# A target minimum direct gap among crystals that contain germanium

Which of 9 crystals that contain germanium has a minimum direct gap of 0.446 eV, within 0.050 eV, is determined by calculating the minimum direct gap for one candidate at a time with vdW-DF-cx in SIESTA. Earlier calculations give the volume per atom of every candidate, as listed in the following table.

```json
[
  {"candidate": "ZnGeO2", "structure": "P4/nmm", "volume per atom (Å³)": 12.90},
  {"candidate": "Ge4TeSe3", "structure": "Pm", "volume per atom (Å³)": 24.79},
  {"candidate": "MgGeO2", "structure": "Cmc2_1", "volume per atom (Å³)": 12.15},
  {"candidate": "GeBi4Te7", "structure": "P-3m1", "volume per atom (Å³)": 32.83},
  {"candidate": "GeSnO2", "structure": "Cm", "volume per atom (Å³)": 16.05},
  {"candidate": "GeS2", "structure": "P4_2/nmc", "volume per atom (Å³)": 21.76},
  {"candidate": "NbRhGe", "structure": "half-Heusler", "volume per atom (Å³)": 17.50},
  {"candidate": "SrMgGe", "structure": "half-Heusler", "volume per atom (Å³)": 28.71},
  {"candidate": "GeBi2Sb2I2", "structure": "R-3m", "volume per atom (Å³)": 33.41}
]
```

A trend is known from earlier results for crystals that contain germanium: a larger volume per atom mostly goes with a smaller minimum direct gap. It is applied here to guide the choice.

The minimum direct gap of GeS2, taken first, comes out as 1.002 eV. With the result too high, SrMgGe is calculated next, as its volume per atom of 28.71 Å³ is larger. The value obtained is 0.917 eV. A larger volume per atom is sought because the last value is too high. The candidate GeBi2Sb2I2 (33.41 Å³) is taken and gives 0.201 eV. By linear estimate, the target corresponds to a volume per atom of about 31.80 Å³. The next candidate is therefore GeBi4Te7, whose volume per atom is 32.83 Å³. It gives 0.431 eV. The target of 0.446 eV is met, so this is the crystal that was looked for.